In this part we want to find the thickness of a hydrogen-capped film with (10-10) faces at which the minimum direct gap of Ge (P6_3/mmc) reaches 2.40 eV, within 0.06 eV. To answer this we ran calculations with HSE06 in the unnamed code. All crystal structures come from an earlier relaxation with r2SCAN. The runs were limited to 3.5, 6.9, 10.4 and 13.9 Å, so no other settings were available to us.

The first run, at 10.4 Å, gives 1.43 eV. The value is below the target, but from a single run we do not know in which direction to move. A second run at 13.9 Å gives 1.25 eV. The last step went the wrong way, so we tried 6.9 Å, on the other side. It gives 1.78 eV. Since the last step helped but did not reach the target, we continued to 3.5 Å, which gives 2.42 eV. This meets the target of 2.40 eV within the tolerance, which ends the search.